Using r2SCAN in VASP, we searched for the pressure that brings the band gap of RbPbI2Br (P4/mmm) to 1.355 eV, with a tolerance of 0.040 eV. We took the crystal structures as relaxed earlier with PBEsol. Our runs are restricted to 0, 1, 2, 3 and 4 GPa, which means any answer must come from among these points.

The search opened with a run at 0 GPa, which gave 1.571 eV.

After the first run, made at an extreme of the range, came out too high, the direction of the search was fixed, and the following run at 1 GPa produced 1.369 eV. This lies within the tolerance, so the search ended here after two runs.